Which of 8 crystals that contain molybdenum has an elastic constant C33 of 139 GPa, within 10 GPa? We calculate the elastic constant C33 for one candidate at a time with PET-OMat-S in UPET 0.3.1.

The following table summarises what earlier calculations tell us about the mean nearest-neighbour distance of each candidate.

| candidate | structure | mean nearest-neighbour distance (Å) |
|---|---|---|
| Cr2WMoN4 | P3m1 | 2.084 |
| Zr2Rh3Mo | R-3m | 2.699 |
| ZrTaW2Mo4 | R-3m | 2.751 |
| Hf3Ga3Mo2 | P6_3/mcm | 2.710 |
| Ta2MoN3 | P-6 | 2.074 |
| TiMoN2 | P4/mmm | 2.139 |
| TiAl4Ag2Mo | P4/mmm | 2.727 |
| TiMoCN | P4/mmm | 2.138 |

To choose the next candidate, we rely on a trend seen in earlier results for crystals that contain molybdenum: a larger mean nearest-neighbour distance mostly comes with a lower elastic constant C33.

We start with Cr2WMoN4, which gives 700 GPa. To bring the result down, we choose TiAl4Ag2Mo, whose mean nearest-neighbour distance is larger at 2.727 Å. The calculation gives 136 GPa. With this result inside the tolerance, the search has found its crystal after two runs.